**Reaching a chosen minimum direct gap in SnSiO4 (Pmma) by adjusting the pressure**

The target is a minimum direct gap of 2.67 eV (within 0.02 eV) for SnSiO4 (Pmma). Calculations with PBE in GPAW 26.7.0 locate the required pressure. Geometry relaxation had been carried out with r2SCAN before these calculations. The accessible settings are limited to 0, 1.5, 3, 4.5 and 6 GPa.

Initially, at 1.5 GPa, the value is 2.39 eV. This is too low, and one run does not indicate the direction, so a second run at 3 GPa follows. It gives 2.50 eV.

Next comes 6 GPa, the setting closest to the linear estimate of about 5.3 GPa. It gives 2.68 eV. Since this matches the target of 2.67 eV within the tolerance, no further runs are needed.